The question is which of 11 sheets that contain selenium has a minimum direct gap of 0.717 eV within 0.040 eV. To answer it, we calculate the minimum direct gap with rev-vdW-DF2 in CP2K, taking the candidates one by one. Each candidate's mean nearest-neighbour distance is already available from earlier calculations, and the table below sets these values out.

```
candidate          form  mean nearest-neighbour distance (Å)
WMoSe3S    single layer                                2.477
Sn2Se3S        2 layers                                2.704
WSe2           4 layers                                2.553
Bi2TeSe2       2 layers                                2.993
WTeSe          2 layers                                2.629
WMoSe2S2       2 layers                                2.460
NbReSe4    single layer                                2.544
InGeSbSe4  single layer                                2.743
GaInTeSe   single layer                                2.662
ZrHfSe4    single layer                                2.684
Sn2SeS3        2 layers                                2.643
```

For sheets that contain selenium, earlier results suggest that the mean nearest-neighbour distance and the minimum direct gap tend to move in opposite directions: a larger mean nearest-neighbour distance mostly comes with a smaller minimum direct gap. This helps us choose among the candidates.

We start with ZrHfSe4, whose minimum direct gap comes out as 0.505 eV.

Since the value is too low, the search turns to a smaller mean nearest-neighbour distance, choosing WTeSe (2.629 Å). It gives 0.717 eV.

This crystal thus meets the target of 0.717 eV within the tolerance, and the search is complete after two runs.